Calculations in tblite with GFN1-xTB are used here. They should find the biaxial strain in the (0001) plane at which W2Mo2SeS7 (P3m1) reaches an effective hole mass of 0.849 mₑ, within 0.004 mₑ. For this search, the available settings are -1.5, -1, -0.5 and 0 %. Values in between cannot be calculated.

At 0 %, the first run gives 0.796 mₑ. At the end of the range, the first run gave a value that is too low. That leaves settings on one side only. Next is -0.5 %, which gives 0.820 mₑ. By a straight line through the last two points, the target lies at about -1.10 %. The run at -1 %, the nearest setting, gives 0.847 mₑ. This is within the tolerance. The search ends.

Below, the same runs are shown as a table, from first to last.

| strain (%) | hole mass (mₑ) |
|---|---|
| 0 | 0.796 |
| -0.5 | 0.820 |
| -1 | 0.847 |